**Which share of Ge replaced by Sn brings the formation energy of Fe2SiGe (P-6m2) to a set value?**

We look for the share of Ge replaced by Sn that brings the formation energy of Fe2SiGe (P-6m2) to -0.24 eV/atom, with a tolerance of 0.01 eV/atom. Each run uses PET-OMat-S in UPET. You can run the calculation only at 0, 33.3, 66.7 and 100 %.

Run one uses 66.7 % and returns -0.16 eV/atom.

That is too high, and one run does not show which way to go, so the second run uses 33.3 %. It gives -0.19 eV/atom.

The last step went the right way but not far enough, so the next run goes further, to 0 %. It gives -0.24 eV/atom.

That meets the target within the tolerance. The search ends here, after three runs.